**Finding the share of Si replaced by C that gives Si (diamond) a chosen bulk modulus**

Aim of this experiment: find the share of Si replaced by C that brings the bulk modulus of Si (diamond) to 191.05 GPa (tolerance 20.00 GPa). Method: revPBE, as implemented in ABINIT. The runs can only be carried out at the following settings: 0, 37.5, 62.5, 75 and 100 %.

We begin with 37.5 %, which yields 154.22 GPa. The value is below the target. A single run does not show the direction, so we try 75 % next and obtain 270.12 GPa. The runs at 37.5 % and 75 % lie on either side of the target. A run at 62.5 %, between them, gives 232.36 GPa. Since 37.5 % and 62.5 % are adjacent settings and their results lie on opposite sides of the target of 191.05 GPa, the search cannot go further. Neither is close enough. Of the two, 37.5 % comes nearer, giving 154.22 GPa. Drawing a straight line between the two results, the target would lie at about 49 %.